The problem is to find the pressure at which the volume per atom of LaTi2SbO6 (Cm) reaches 12.279 Å³, within 0.060 Å³. Calculations with PBEsol in VASP are used to answer it. Runs may be carried out at 0, 4, 8 and 16 GPa, and at no other settings.

The first run, at 4 GPa, gives 11.881 Å³.

Because pressure lowers the volume per atom, a result that is too low tells us on which side of the current setting to look. The next run uses 0 GPa and yields 12.265 Å³. The result is within the tolerance, so the target of 12.279 Å³ is met and no further runs are needed.